### Crystals that contain indium screened for a target band gap

From a set of 10 crystals that contain indium, a crystal with a band gap of 1.3 eV (tolerance 0.1 eV) is sought. The calculations are carried out with WC in Quantum ESPRESSO 7.5, for one candidate at a time. The calculations start from structures that had already been relaxed at the r2SCAN level.

The table below gives the known mean atomic mass for every candidate.

| candidate | mean atomic mass (u) |
|---|---|
| In4NiCu7 (P-3m1) | 80 |
| InCd2Pd (F-43m) | 112 |
| Sc2AlInO6 (R3) | 33 |
| Sc3Al3In2N8 (Cm) | 35 |
| Al2In (CdI2 type) | 56 |
| AlIn2P2N (P3m1) | 55 |
| ScInN2 (Pmmn) | 47 |
| AlGa2InP4 (P-42m) | 51 |
| AlGaInSb3 (P1) | 96 |
| In3AsN2 (I-4m2) | 75 |

The search is guided by earlier results for crystals that contain indium: in these, a higher mean atomic mass is mostly accompanied by a smaller band gap. ScInN2 is taken as the starting candidate, and its band gap is found to be 1.7 eV. Too high, so AlIn2P2N is tried next, with a higher mean atomic mass of 55 u. Its result is 0.0 eV. From the last two results, a linear estimate suggests a mean atomic mass of about 49 u. The nearest candidate still available is AlGa2InP4, with a mean atomic mass of 51 u. It returns 1.3 eV. The deviation from the target is within the tolerance, which identifies this crystal as the one sought.